The task is to find the pressure that brings the density of ZrO2 (fluorite) to 6.21 g/cm³, within 0.01 g/cm³. Each run uses r2SCAN in the unnamed plane-wave code. Runs are possible at -2, -1, 0, 0.9, 2.1, 4.5, 9, 10, 15, 22.5 and 30 GPa only.

Starting at -1 GPa, the calculation gives 6.18 g/cm³.

The value so far is too low. Since pressure raises the density, the search moves to 2.1 GPa, which gives 6.26 g/cm³.

A straight line through the two latest results meets the target near 0.16 GPa. The closest available setting is 0 GPa, which gives 6.21 g/cm³.

The value falls within the tolerance of the target, which ends the search.

The runs above are summarized in the next table, in the order in which they took place.

```
pressure (GPa),density (g/cm³)
-1,6.18
2.1,6.26
0,6.21
```